This section searches for the strain along [0001] under uniaxial stress that brings the uniaxial stress of Nb7Co6 (R-3m) to -2.7 GPa, within 0.2 GPa. All runs use PET-MAD-S 1.6 in UPET. We can only run the calculations at -1, -0.5, +0.5 and +1 %.

The search starts at -0.5 %, where the result is -1.4 GPa. The current value is too high, and more stretching needs more tensile stress. The next setting is therefore -1 %. It returns -2.6 GPa. This lies within the tolerance of the target, so the search ends after two runs.